Among 12 crystals that contain indium, one with a volume per atom of 11.5 Å³, to within 0.6 Å³, is sought. Each candidate is calculated in turn with PET-OMat-S in UPET.

Below, each candidate is listed with its known mean atomic mass.

| candidate | mean atomic mass (u) |
|---|---|
| In8SbP7 (Cm) | 78.6 |
| GaInBiP (Pmm2) | 106.1 |
| Y4InN5 (R-3m) | 54.0 |
| In2CdSnAs2P2 (Fmm2) | 84.1 |
| In3BrCl2 (P-6m2) | 82.5 |
| In2PN (R3m) | 68.7 |
| In6SbAsP2N2 (P3m1) | 81.3 |
| AlGaIn4N6 (P3m1) | 53.3 |
| In3Sn (I4/mmm) | 115.8 |
| In2BSb2P (P3m1) | 85.8 |
| GaIn3Hg2Se8 (C2) | 103.4 |
| YSc8Ga2InN12 (C2/m) | 36.3 |

Among crystals that contain indium, a higher mean atomic mass has mostly gone with a larger volume per atom in earlier results. The search uses this to pick the next candidate. The first candidate is In3Sn, with a volume per atom of 27.7 Å³. The result exceeds the target. In2PN, whose mean atomic mass is lower at 68.7 u, follows and gives 21.0 Å³. Too high, so the search moves to a lower mean atomic mass. YSc8Ga2InN12, with 36.3 u, gives 11.7 Å³. The crystal matches the target of 11.5 Å³. The search ends after three runs.